The aim was to identify the biaxial strain in the (001) plane at which ZrTiSe4 (P2/m) has a density of 5.283 g/cm³, within 0.010 g/cm³. To this end, rVV10 calculations were carried out with the unnamed plane-wave code. Runs can be performed only at the settings -3, -2, -1 and 0 %, and no intermediate values are accessible.

The first calculation, performed at 0 %, yielded 5.197 g/cm³. The value obtained so far was too low. Since stretching a crystal usually lowers its density, the search moved to −2 %, which gave 5.365 g/cm³.

The target is reached at about −1.0 % according to a straight line through the last two results. At −1 %, the closest available setting, 5.280 g/cm³ was found. The deviation from the target of 5.283 g/cm³ is smaller than the tolerance, and the search was stopped at this point.